This protocol describes a search through 12 crystals of two elements for a band gap of 1.38 eV, within 0.20 eV. The candidates are calculated one by one with VASP 6.6.1 at the evGW0@r2SCAN level. Before these calculations, all structures were relaxed with r2SCAN+D3(BJ). We already know the mean atomic mass of all candidates, as listed here.

```
candidate         mean atomic mass (u)
HfS2 (CdI2 type)                 80.87
RuO4 (C2/c)                      33.01
InSe (P6_3mc)                    96.90
MoF6 (Pnma)                      29.99
Te2C (rutile)                    89.07
Se2C (rutile)                    56.65
ZrS2 (CdI2 type)                 51.78
WS2 (R3m)                        82.65
Te2C (Pbcn)                      89.07
SO2 (Aea2)                       21.35
GaSe (P6_3mc)                    74.35
SeO2 (Aea2)                      36.99
```

The choice is guided by earlier results for crystals of two elements. In those, crystals with a higher mean atomic mass mostly show a smaller band gap.

Run 1: RuO4, which gives 5.19 eV.

The result is above the target. We therefore choose a candidate with a higher mean atomic mass, namely HfS2 (80.87 u), and obtain 2.17 eV.

A straight line through the two latest points gives a mean atomic mass of about 93.39 u. The nearest candidate left is InSe (96.90 u), which gives 1.31 eV.

This value matches the target of 1.38 eV, so the crystal is the one sought, and we stop here.